Among 9 films that contain antimony, a crystal is sought whose surface energy is 0.41 J/m², within 0.01 J/m². Each candidate is calculated in turn with PBE, using VASP 6.6.1. Values of mean nearest-neighbour distance from prior calculations are available for all candidates:

| candidate | crystal structure | film | mean nearest-neighbour distance (Å) |
|---|---|---|---|
| AlGaSbAs(11-20) | R3m | 6.4 Å | 2.5324 |
| AlInSbN(11-20) | R3m | 5.9 Å | 2.1216 |
| AuSb2(001) | Pa-3 | 10.2 Å | 2.7465 |
| Ge2BiSbTe5(010) | Cm | 9.3 Å | 2.8247 |
| CrSb2(101) | I4/mcm | 4.3 Å | 2.9265 |
| CdSb4(001) | P2_1/c | 4.5 Å | 2.8274 |
| Ga2Ni3Sb2(001) | C2/m | 15.4 Å | 2.4330 |
| Ni3Sb(100) | Pmmn | 4.3 Å | 2.5301 |
| CdSb2(100) | Pna2_1 | 22.7 Å | 2.8356 |

The choice is guided by earlier results for films that contain antimony: in these, a larger mean nearest-neighbour distance mostly accompanies a lower surface energy.

1. The search begins with Ni3Sb(100). Its surface energy is calculated as 1.13 J/m².
2. The result exceeds the target, so the search turns to a larger mean nearest-neighbour distance. With CrSb2(101), whose mean nearest-neighbour distance is 2.9265 Å, the value is 0.41 J/m².

This lies within the tolerance of the target, and the crystal is the one looked for. The search ends after two runs.